In this example we wanted to know at which biaxial strain in the (0001) plane the mean nearest-neighbour distance of MgSiO3 (R-3) reached 1.8135 Å, within 0.0020 Å. We answered this with MACE-MPA-0 calculations in MACE. We restricted ourselves to -1.5, 0, +1.5 and +3 %, because no calculations could be carried out at any other setting.

We began with a run at 0 %, which gave 1.8293 Å. At this point the value was too high. We knew that stretching a crystal usually moves its atoms apart, so we chose -1.5 % as the next setting, on the side that this pointed to. It gave 1.8137 Å. That result fell within the tolerance of the target, and we ended the search after two runs.